Finding a crystal with a chosen maximum zone-centre phonon frequency without LO shift among crystals of three elements

We search 11 crystals of three elements for a maximum zone-centre phonon frequency without LO shift of 540.33 cm⁻¹, allowing 30.00 cm⁻¹ either way. One candidate at a time, the maximum zone-centre phonon frequency without LO shift is calculated with LDA in CP2K. For each candidate, the mean nearest-neighbour distance is already known from earlier calculations. The values are collected in the following table.

```
candidate  structure  mean nearest-neighbour distance (Å)
SiSnPb          C2/m                               2.5495
Hg2SeS          R-3m                               2.7446
Rb4TiSe4       P-43m                               2.8164
ZnSnSe2        P-4m2                               2.5489
Ti2N2O        Cmc2_1                               1.8274
Mg3ZnF8         Pmmm                               1.9747
HgPbI4          R-3m                               3.0846
Cd4HgS5         Imm2                               2.5124
GeSnO3          Amm2                               1.9377
TiSiO4         F-43m                               1.6408
Zn5HgS6         P3m1                               2.3133
```

For crystals of three elements, earlier results point to an opposite trend: a larger mean nearest-neighbour distance mostly means a lower maximum zone-centre phonon frequency without LO shift. That trend guides our choice.

We begin with Zn5HgS6, which gives 354.28 cm⁻¹.

The result is below the target. We therefore move to a smaller mean nearest-neighbour distance and try Mg3ZnF8 (1.9747 Å), which gives 531.87 cm⁻¹.

That makes this crystal the one we wanted, and the search is done.